Among 10 crystals that contain gallium, we look for one whose band gap comes to 1.352 eV within 0.080 eV, calculating the band gap with LDA in FLEUR for one candidate after another. The geometries on which these values rest were obtained earlier by relaxation with PBEsol. The table below lists the mean atomic mass, already known, for each of the candidates.

| candidate | structure | mean atomic mass (u) |
|---|---|---|
| GaAgO2 | P6_3/mmc | 52 |
| GaInP2 | R3m | 62 |
| MgGaInO4 | R3m | 39 |
| GaF3 | R-3c | 32 |
| CeGa2Ni2 | I4/mmm | 79 |
| GaBSb2 | P-4m2 | 81 |
| GaInSbP | Pmm2 | 84 |
| Ga4CdAu | Pmn2_1 | 98 |
| AlGaNiRu | P4mm | 64 |
| GaAlN2 | R-3m | 31 |

Earlier results for crystals that contain gallium show that those with a higher mean atomic mass mostly have a smaller band gap. This guides the choice among the candidates.

The first candidate is GaInP2, whose band gap comes out as 0.543 eV. Since the result falls short of the target, we turn to a lower mean atomic mass and take GaAgO2, with 52 u, which gives 0.693 eV. To raise the result, a crystal with a lower mean atomic mass is chosen, namely MgGaInO4 at 39 u, and it yields 2.039 eV. The search ends after three runs without a crystal that meets the requirement. Both the values obtained and the guiding rule indicate that a mean atomic mass between 39 u and 52 u would be needed, yet no untried candidate has a mean atomic mass in that range. Of the crystals examined, GaAgO2 came nearest, with 0.693 eV.